### Ionisation energy of AlCl3 (C2/m) as a function of number of layers

Goal: find the number of layers at which the ionisation energy of AlCl3 (C2/m) equals 8.142 eV to within 0.007 eV. Method: r2SCAN+D3(BJ) calculations in the unnamed code. For this question, the set of allowed settings is fixed: 1, 2, 3 and 4 layers.

We start at 3 layers. The result is 8.159 eV. The result is too high, and one point does not give a direction. A second run at 1 layer gives 8.287 eV. The result moved away from the target. So we go to the other side, to 4 layers, and get 8.140 eV. This is within the tolerance, so the search ends.